Matching a required heat capacity at 300 K within crystals that contain tellurium

Objective: identify which of 10 crystals that contain tellurium has a heat capacity at 300 K of 19.6 J/(K·mol of atoms), within 0.2 J/(K·mol of atoms). The heat capacity at 300 K is calculated with LDA in Quantum ESPRESSO, one candidate at a time. Candidate mean nearest-neighbour distances from earlier calculations are tabulated below.

```
candidate,mean nearest-neighbour distance (Å)
Ba2TeSe (P4/mmm),3.35
PbTe (rock salt),3.19
ZnTe (zinc blende),2.60
BaTe (rock salt),3.44
SrTe (rock salt),3.26
Sr4TeS3 (Pm-3m),3.04
Be2TeSe (P-4m2),2.28
CaTe (rock salt),3.10
BeTe (zinc blende),2.41
Be2TeS (P-4m2),2.20
```

For crystals that contain tellurium, earlier results show that those with a larger mean nearest-neighbour distance mostly have a higher heat capacity at 300 K. The next candidate is chosen on this basis.

The first candidate is BaTe, with a heat capacity at 300 K of 25.0 J/(K·mol of atoms). To bring the value down, a crystal with a smaller mean nearest-neighbour distance is taken: BeTe, at 2.41 Å. Its result is 20.4 J/(K·mol of atoms). By a linear estimate from the last two results, the target lies at a mean nearest-neighbour distance near 2.23 Å. Be2TeS, at 2.20 Å, is the closest remaining candidate and gives 19.5 J/(K·mol of atoms). The target of 19.6 J/(K·mol of atoms) is met by this crystal, and the search stops here.